The aim here is to find the pressure at which the change in volume per atom of Fe (bcc) equals -4.76 % to within 0.20 %. The calculations use PET-OMat-S as implemented in UPET 0.3.1. Calculations are available only at 2, 4, 6 and 8 GPa.

The first run, at 2 GPa, gives -1.61 %. A value that is too high at the extreme setting of the range leaves only one direction open. The search continued with 6 GPa and obtained -4.74 %. This meets the target -4.76 % within the tolerance, and no further run is needed.